Which of 14 crystals that contain zinc has a minimum direct gap of 1.02 eV, to within 0.20 eV? The minimum direct gap is calculated for one candidate after another with HSE06 in VASP 6.6.1. All structures come from an earlier relaxation with r2SCAN.

The mean atomic mass is already known for each candidate and is listed below.

\begin{tabular}{lrr}
\hline
candidate & structure & mean atomic mass (u) \\
\hline
ZnCd3Te2Se2 & P3m1 & 102 \\
V2Zn2O7 & C2/m & 31 \\
Zn3Se2S & P3m1 & 64 \\
Zn3HgSeS3 & R3m & 71 \\
Mg2ZnCdO4 & Pm & 36 \\
Zn2SiSnSb4 & I-4 & 96 \\
Zn3Hg3Te5Se & P3m1 & 126 \\
CaZnC2O6 & R-3 & 23 \\
ZnGeO3 & R-3 & 37 \\
InGaZnO4 & R3m & 45 \\
Zn4BeSe5 & I-4 & 67 \\
Mg3ZnS4 & P-43m & 33 \\
MgZnTe2 & P3m1 & 86 \\
ZnPbP2 & P-4m2 & 84 \\
\hline
\end{tabular}

Guiding the choice is a rule from earlier results for crystals that contain zinc: as mean atomic mass rises, minimum direct gap mostly falls. A first calculation on ZnGeO3 yields 4.55 eV. Since the result is too high, ZnCd3Te2Se2 is chosen next for its higher mean atomic mass of 102 u, and it gives 1.14 eV. That matches 1.02 eV closely enough, so the search stops after two runs.